At which biaxial strain in the (0001) plane does the strain normal to the plane of Ru (hcp) come to 0.89 %, within 0.09 %? The search answers this with r2SCAN calculations in GPAW. Calculations are available only at -1.6, -0.8, +0.8 and +1.6 %.

Run 1 is at +1.6 % and gives −0.92 %. A result that is too low calls for a change of setting. The change is chosen because a crystal that is stretched in a plane usually gets thinner across it. −0.8 % is taken next. It yields 0.47 %.

A linear estimate from the last two runs puts the target near −1.53 %. The closest setting that can be used is −1.6 %. The run there gives 0.92 %. The target of 0.89 % is reached within the tolerance. The search ends after three runs.

The following table repeats the runs from the text. Their order matches the order in which they were made.

```
strain (%)  normal strain (%)
1.6                     −0.92
−0.8                     0.47
−1.6                     0.92
```